## Finding the strain along [11-20] under uniaxial stress at which WMoSe3S (P3m1) reaches a target minimum direct gap

The task is to find the strain along [11-20] under uniaxial stress at which WMoSe3S (P3m1) has a minimum direct gap of 0.942 eV, to within 0.007 eV. Calculations with PBE+D3(BJ), performed in VASP 6.6.1, provide the answer. Each run must use one of the following settings: -1, 0, +1 and +2 %.

The run at 0 % serves as a starting point and gives 1.028 eV. This is too high. Since a single run does not show in which direction to proceed, a second run is made at +2 %. It gives 0.938 eV. With this value the target of 0.942 eV is met within the tolerance, and the search is finished.